Among 13 crystals that contain boron, one with a Young's modulus of 109.33 GPa, within 10.00 GPa, was sought. Candidates were calculated one after another with MACE-MPA-0, using MACE 0.3.16.

Below, each candidate is listed with its volume per atom, taken from earlier calculations.

| candidate | volume per atom (Å³) |
|---|---|
| Zr2BC (P4/mmm) | 14.04 |
| AlInB2N4 (P-4m2) | 9.15 |
| Fe6CoNiB8 (Pm) | 7.79 |
| AlGaBP3 (Imm2) | 17.49 |
| InB4Sb4P (I-4) | 19.30 |
| InB4Sb4As (R3m) | 20.63 |
| Al2FeB6 (C2/m) | 8.12 |
| Zn2Fe6BN (P4/mmm) | 11.06 |
| YScB4 (Immm) | 10.92 |
| MnMoB2 (I4_1md) | 9.39 |
| MnAl2B6 (R-3m) | 8.13 |
| Ga3BP3N (Amm2) | 16.01 |
| FeCoNi2B2 (Fmm2) | 8.79 |

The choice of candidates followed earlier results for crystals that contain boron, in which a larger volume per atom mostly came with a lower Young's modulus.

The search began with Zr2BC, which gave 318.93 GPa. Since the value exceeded the target, the next candidate was InB4Sb4As, with a larger volume per atom of 20.63 Å³. Its result was 40.06 GPa. Taking a linear estimate through the two latest results, the target corresponded to a volume per atom of about 18.99 Å³. InB4Sb4P came nearest with 19.30 Å³ and gave 86.95 GPa. A linear estimate from the last two results placed the target near a volume per atom of 18.67 Å³. The closest candidate left was AlGaBP3, with 17.49 Å³, which gave 109.70 GPa. This was the crystal sought, and the search ended after four runs.